The aim was to find the biaxial strain in the (0001) plane at which the in-plane stress of TiPt3Se2S6 (P3m1) reached -4.09 GPa, within 0.40 GPa. This was determined by calculations with PBE+D3(BJ) in VASP. Runs were possible only at the following settings: -2.4, -1.2, +1.2 and +2.4 %.

A first calculation was carried out at +2.4 % and gave 4.41 GPa. The current value was too high, and because more stretching needs more tensile stress, the search turned to the side this implied. At +1.2 % the result was 2.23 GPa. A straight line through the last two results reached the target at about -2.3 %. The nearest available setting was -2.4 %, which gave -4.31 GPa. The value was within the tolerance, so the search concluded after three runs.